Searching crystals that contain hafnium for a given maximum zone-centre phonon frequency without LO shift

The aim is to find, among 15 crystals that contain hafnium, one with a maximum zone-centre phonon frequency without LO shift of 379.8 cm⁻¹ (tolerance 20.0 cm⁻¹). Each candidate is calculated in turn with PET-MAD-S 1.6 in UPET. The table lists the mean nearest-neighbour distance for each candidate, from previous calculations.

| candidate | structure | mean nearest-neighbour distance (Å) |
|---|---|---|
| SrHfBiSb | R3m | 3.052 |
| Hf4NbN5 | I4/mmm | 2.228 |
| Ca2HfSe4 | I4/mmm | 2.641 |
| HfZn2 | cubic Laves | 2.714 |
| Zr3HfO8 | C222 | 2.070 |
| HfTa2Si6 | C222 | 2.570 |
| Hf4CdPd | C2/m | 2.934 |
| HfTa2SnS4 | P-6m2 | 2.519 |
| ZrHfSiGe | Pmn2_1 | 2.620 |
| HfRu | CsCl type | 2.805 |
| HfS2 | P2_1/c | 2.528 |
| HfTi2V2N5 | Immm | 2.088 |
| ZrHf7Si8 | Pmmm | 2.690 |
| Hf3W4Si5 | Cm | 2.526 |
| Hf3Nb2C5 | I4/mmm | 2.260 |

In crystals that contain hafnium, the mean nearest-neighbour distance and maximum zone-centre phonon frequency without LO shift have mostly moved in opposite directions in earlier results: a larger mean nearest-neighbour distance, a lower maximum zone-centre phonon frequency without LO shift. That is used to pick the next candidate.

Starting with Hf3Nb2C5, the maximum zone-centre phonon frequency without LO shift comes out as 630.6 cm⁻¹.

The result is too high. Ca2HfSe4, whose mean nearest-neighbour distance is 2.641 Å and so larger, gives 253.2 cm⁻¹.

A linear estimate through the last two runs gives about 2.513 Å in mean nearest-neighbour distance. The closest candidate not yet run is HfTa2SnS4, at 2.519 Å. It gives 408.6 cm⁻¹.

A straight line through the last two results puts the target at a mean nearest-neighbour distance of about 2.542 Å. The closest remaining candidate is HfS2 (2.528 Å), which gives 413.5 cm⁻¹.

HfS2 goes the wrong way relative to the trend. Mean nearest-neighbour distance alone does not decide the outcome. Since the value is too high, a larger mean nearest-neighbour distance is needed. HfTa2Si6, with 2.570 Å, gives 382.0 cm⁻¹.

That is close enough to 379.8 cm⁻¹ to be within the tolerance, so this crystal is the one sought.